**Progress on finding the biaxial strain in the (100) plane that gives AlInSbAs (Pmm2) the wanted density**

We have been determining, by calculation with PBE in VASP 6.6.1, which biaxial strain in the (100) plane gives AlInSbAs (Pmm2) a density of 4.643 g/cm³ to within 0.007 g/cm³. The calculations could only be carried out at -0.75, 0, +0.75 and +1.5 %, so the answer has to be read from these settings.

The first run, at 0 %, gave 4.739 g/cm³. Since stretching a crystal usually lowers its density, and the value found so far was too high, the search shifted to +0.75 %, where the result was 4.691 g/cm³.

From a linear estimate based on the last two runs we expected the target at about +1.50 %, so we ran at +1.5 %, the closest setting available, and obtained 4.641 g/cm³. This lies within the tolerance, so the search ended here after three runs.